### A screen of crystals that contain sulfur for a target longitudinal speed of sound

Using r2SCAN+D3(BJ)-ATM in the unnamed plane-wave code, we went through 8 crystals that contain sulfur one candidate at a time, looking for one with a longitudinal speed of sound of 5.4 km/s, within 0.1 km/s.

For guidance we list the known mean atomic mass of each candidate:

```
candidate      structure  mean atomic mass (u)
La3Te2S           I4/mmm                 117.3
MgZnSeS             P3m1                  50.2
MgCdSeS             P3m1                  61.9
In2SeS            Pmn2_1                  85.2
Mg2SeS             P-4m2                  39.9
Mg3ZnCd2Se3S3       P31m                  58.0
Mg3Zn2CdSe3S3       P31m                  54.1
Zn2SeS             P-4m2                  60.4
```

Earlier results for crystals that contain sulfur show that those with a higher mean atomic mass mostly have a lower longitudinal speed of sound, and we use this to guide the choice among them.

1. First in line is In2SeS. Its longitudinal speed of sound is 3.2 km/s.
2. Since the value is too low, the next candidate should have a lower mean atomic mass. We chose MgZnSeS, with 50.2 u, and found 5.1 km/s.
3. From a linear estimate based on the last two results, the target corresponds to a mean atomic mass near 44.7 u. The closest remaining candidate is Mg2SeS (39.9 u), which yields 5.4 km/s.

The result falls within the tolerance, so this is the crystal the search was after.